### Finding the strain along [001] under uniaxial stress that gives Na5LiSe6 (P-62m) a chosen volume per atom

We want the strain along [001] under uniaxial stress at which Na5LiSe6 (P-62m) has a volume per atom of 25.05 Å³, with a tolerance of 0.02 Å³. Each run is a PET-MAD-S 1.6 calculation in UPET 0.3.1. Runs can be done at -1.6, -0.8, 0, +0.8 and +1.6 %, and at no other setting.

The first setting tried is −0.8 %, which gives 24.94 Å³. At this point the result is too low. It is known that stretching a crystal usually gives it more volume. Applying this, the next setting is +0.8 %, and the run gives 25.16 Å³. A linear estimate from the last two runs puts the target near 0.00 %. We use the closest available setting, 0 %. It gives 25.04 Å³. This result is within the tolerance, and the search ends after three runs.

The table below lists all runs described above, in the order in which they were made.

```
strain (%),volume per atom (Å³)
-0.8,24.94
0.8,25.16
0,25.04
```